**Finding the biaxial strain in the (001) plane that gives SrS (rock salt) a desired minimum direct gap**

For SrS (rock salt), the biaxial strain in the (001) plane is sought at which its minimum direct gap comes to 5.41 eV, within 0.01 eV, by means of GLLB-SC calculations performed with GPAW. Before these calculations were carried out, the crystal structures had been relaxed with a different method, PBEsol. Calculations are available only at 0, +1.2, +2.4 and +3.6 %, so the answer can be given only in terms of these settings.

The first run, at 0 %, gives 5.27 eV. The opening run used a setting at the limit of the range, and its value turned out to be too low. This left only one side of the range open, so the search moved on to +1.2 %, where the value was 5.31 eV. A linear estimate based on the last two runs puts the target near +4.2 %. Since the closest setting available is +3.6 %, the run is made there, with a result of 5.41 eV. The result is thus within the tolerance, which concludes the search after three runs.

Taken together, the runs of this section appear in the following table in chronological order.

| strain (%) | minimum direct gap (eV) |
|---|---|
| 0 | 5.27 |
| 1.2 | 5.31 |
| 3.6 | 5.41 |